This section searches for the pressure at which TiWCN (R3m) has a Fermi velocity of 6.619 ×10⁵ m/s, within 0.010 ×10⁵ m/s. The runs use r2SCAN in VASP. No values are stored for settings other than 0, 3, 6 and 12 GPa.

Starting at 0 GPa gives a value of 6.463 ×10⁵ m/s. Starting from an end of the range produced a value that was too low, so all remaining candidates lie on one side. Next in line is 6 GPa, with a result of 6.621 ×10⁵ m/s. With the target of 6.619 ×10⁵ m/s met within the tolerance, the search ends. Between the runs, an interpolation places exactly 6.619 ×10⁵ m/s at about 5.92 GPa.